How the volume per atom of CdHgTeS (R3m) depends on share of Cd replaced by Zn: status of the search

For CdHgTeS (R3m), I want to know at which share of Cd replaced by Zn the volume per atom equals 29.354 Å³ to within 0.200 Å³. I run UPET with PET-OMat-S at a series of settings to find out. I can only run calculations at the following settings: 0, 33.3, 66.7 and 100 %.

My first calculation was at 100 %. The result is 28.176 Å³. First run: extreme setting, value too low. Remaining settings lie on one side. Run at 66.7 % gives 29.251 Å³. This meets the target within the tolerance, so I concluded the search after two runs.